This example asks at which biaxial strain in the (001) plane the density of ZrTiO4 (I-4m2) equals 4.401 g/cm³, to within 0.004 g/cm³. We answer it by calculations in the unnamed code with PBEsol+D3(BJ)-ATM. Calculations are available only at the following settings: -1, 0, +1 and +2 %.

The first run, at −1 %, gives 4.489 g/cm³.

The value so far is too high. Since stretching a crystal usually lowers its density, the next setting should lie on the side this indicates, so we try 0 %. It gives 4.462 g/cm³.

A straight line through the last two runs reaches the target at about +2.3 %. The nearest available setting is +2 %, which gives 4.402 g/cm³.

That is close enough to 4.401 g/cm³, and the search stops after three runs.